We are looking for a crystal among 8 crystals that contain niobium whose density of states near the Fermi level is 0.28 states/eV per atom to within 0.03 states/eV per atom. The density of states near the Fermi level is calculated for one candidate after another, using r2SCAN+SOC in the unnamed code.

We begin with what earlier calculations tell us: the mean nearest-neighbour distance of every candidate, shown in the table below.

| candidate | structure | mean nearest-neighbour distance (Å) |
|---|---|---|
| NbRh | NiAs type | 2.63 |
| NbMoSi4 | P4/mmm | 2.63 |
| Nb2W | I4/mmm | 2.79 |
| TaNbN2 | P4/mmm | 2.20 |
| TiTaNb2 | Heusler | 2.85 |
| Nb2W2CN3 | P3m1 | 2.17 |
| NbAl2W5 | P-4m2 | 2.57 |
| NbMo3N4 | P-6m2 | 2.17 |

Earlier results for crystals that contain niobium show that those with a larger mean nearest-neighbour distance mostly have a higher density of states near the Fermi level. We used this to guide our choice of candidates.

The calculation for TiTaNb2, the first candidate, gives 1.78 states/eV per atom. This is too high, so we next take a crystal with a smaller mean nearest-neighbour distance: Nb2W2CN3, whose mean nearest-neighbour distance is 2.17 Å. It gives 0.26 states/eV per atom. With this result the crystal meets the requirement, and the search stops.